Finding a target minimum direct gap among crystals that contain lutetium

The task is to find, among 10 crystals that contain lutetium, one with a minimum direct gap of 3.5 eV, within 0.1 eV. Candidates are calculated one by one with PBE in VASP 6.6.1. Before these calculations, the structures were relaxed with PBEsol. For each candidate the mean atomic mass is available in advance:

```
candidate,mean atomic mass (u)
Lu2ZnS4 (spinel),77.7
Lu2CdS4 (spinel),84.4
La2LuAlO6 (Pm),57.6
SrLuCuS3 (Cmcm),70.4
LiLu4AlS8 (F-43m),70.7
LuTa4AgO12 (P-1),66.6
LuYAl2O6 (I-42m),41.4
LiLu4AlSe8 (F-43m),97.5
LuTaO4 (Pmn2_1),70.0
Lu2MgS4 (spinel),71.8
```

Earlier results for crystals that contain lutetium show a trend. Those with a higher mean atomic mass mostly have a smaller minimum direct gap. This guides the choice.

Start with LiLu4AlS8. Result: 1.3 eV. The value falls short. The choice moves to a lower mean atomic mass: LuYAl2O6, at 41.4 u. It gives 3.8 eV. Since the result is too high, the next candidate has a higher mean atomic mass. This is La2LuAlO6, with 57.6 u. Its result: 3.5 eV. The result is within the tolerance. The search ends with this crystal.